At what share of Ni replaced by Li does the distance to the site's neighbours of MnFeNi5Pt (P4/mmm) reach 2.5752 Å, to within 0.0008 Å? We answer this with calculations using MACE-MPA-0 in MACE 0.3.16. The choice is restricted to 0, 5, 10 and 20 %, since these are the only settings at which a run can be made.

The first run, at 0 %, gives 2.5553 Å. An extreme setting was used first, and it produced a value below what we want. The search can only go one way from there. The next run, with 5 %, gives 2.5694 Å. The last step went the right way but not far enough, so we go on to 10 %. This gives 2.5751 Å. This result lies within the tolerance, which completes the search.